The aim is to find the biaxial strain in the (0001) plane that brings the density of MnSnO3 (R-3) to 6.10 g/cm³, with a tolerance of 0.01 g/cm³. Runs were done with r2SCAN in VASP 6.6.1. Apart from -2.25, -1.5, -0.75 and 0 %, no settings are accessible to the runs.

At -0.75 %, a value of 6.15 g/cm³ is obtained.

The value so far is too high. Since stretching a crystal usually lowers its density, the next run uses 0 %, which gives 6.10 g/cm³. The result is close enough to the target of 6.10 g/cm³, and two runs were needed in total.